The aim is to find the biaxial strain in the (0001) plane giving TiCoSi (P-62m) a volume per atom of 12.146 Å³, accurate to 0.030 Å³. Each run is a PBEsol calculation in Quantum ESPRESSO. Only the settings -4.5, -3, -1.5 and 0 % are available for runs.

A first calculation at 0 % yields 12.557 Å³.

The current value is too high. It is known that stretching a crystal usually gives it more volume, so -3 % is the sensible next step. The run at -3 % gives 12.146 Å³.

That is close enough to the target of 12.146 Å³, and the search stops after two runs.